Matching a required volume per atom within a set of crystals that contain iron

We are looking for a volume per atom of 18.0 Å³, within 0.3 Å³, among 14 crystals that contain iron. The volume per atom is calculated for one crystal at a time, with PBE in VASP 6.6.1.

The candidates and their known mean atomic mass are as follows.

| candidate | structure | mean atomic mass (u) |
|---|---|---|
| LaFe2P2 | I4/mmm | 63 |
| Fe2PdAs | I-4 | 73 |
| GaFe3N | Pm-3m | 50 |
| VFeO4 | I-4m2 | 28 |
| CrFeBAs | Pmn2_1 | 48 |
| LuFe2 | cubic Laves | 96 |
| Hf4FeP | P4/mcc | 133 |
| TiFeCoNi | P4mm | 55 |
| FeGe2 | P4/mmm | 67 |
| Hf2InFe2 | P4/mbm | 117 |
| Tm2Ga9Fe2Co | Cmcm | 81 |
| K2Fe12P7 | P-6 | 46 |
| Ca2NbFeO6 | Pmm2 | 32 |
| Fe2CoNi2Pd2Pt | Pmmm | 87 |

Earlier results for crystals that contain iron show that those with a higher mean atomic mass mostly have a larger volume per atom. We use this to guide the choice. Starting with Ca2NbFeO6, we get 12.5 Å³. Being below the target, the result points to a higher mean atomic mass. For LuFe2 (mean atomic mass 96 u), the calculation gave 15.2 Å³. Since the result is too low, Hf4FeP comes next. Its mean atomic mass of 133 u is higher. The calculation gives 18.2 Å³. The result is close enough, so the search can stop here with this crystal.